# Solution: choosing among crystals of space group C2/m by minimum direct gap

Using PBE in VASP 6.6.1, we calculate the minimum direct gap of 12 crystals of space group C2/m one by one until we find a minimum direct gap of 3.71 eV within 0.10 eV.

The volume per atom of every candidate is already known from previous calculations. The values are collected here:

```
candidate   volume per atom (Å³)
ZnCd5Se6                  23.824
GaInN2                    11.791
Li2P3                     19.058
Cd2P2O7                   13.003
Nb2Cu2O7                  18.525
MgBe2Pb2S5                24.631
Cs2PdI2F4                 31.840
Na3Ag2Cl5                 22.591
TaNbAl2O8                 10.598
LiNbO3                    12.575
Al4GeO8                   10.212
Li2AlGaO4                  8.733
```

Among crystals of space group C2/m, a larger volume per atom has so far mostly gone with a smaller minimum direct gap. This guides the choice of the next candidate.

The first calculation, for GaInN2, gives 0.21 eV. The result is below target, so Al4GeO8, with a smaller volume per atom of 10.212 Å³, is next. It gives 3.76 eV. That makes it the crystal we set out to find.